Which of the crystals that contain antimony has the wanted band gap

Target band gap: 0.321 eV, within 0.020 eV. Candidates: 10 crystals that contain antimony. Calculated one by one, LAK, VASP. Relaxation was done separately, with r2SCAN+rVV10.

Table of candidates with their known mean atomic mass:

```
candidate     structure  mean atomic mass (u)
GeSb2Te4            R3m                118.08
Sn3Sb6Te11Se         Cm                122.35
GeSb2Se4            R3m                 90.29
GeSb2S4             R3m                 63.48
Al2B4Sb3N3         Amm2                 42.04
SnBiSbTe4          R-3m                137.12
CaZnGeSb2         P-6m2                 84.32
Al3B3Sb2N4         P3m1                 34.41
GaB5SbN5           P3m1                 26.30
Ga2BSbN2           P3m1                 50.01
```

For crystals that contain antimony, a higher mean atomic mass mostly goes with a larger band gap. That is from earlier results. We use it to pick the next candidate.

1. Began with Al3B3Sb2N4, which gives 0.000 eV.
2. This is below the target, so a crystal with a higher mean atomic mass is next: GeSb2Se4, with 90.29 u. It gives 0.312 eV.

So this crystal meets the target of 0.321 eV. Search finished after two runs.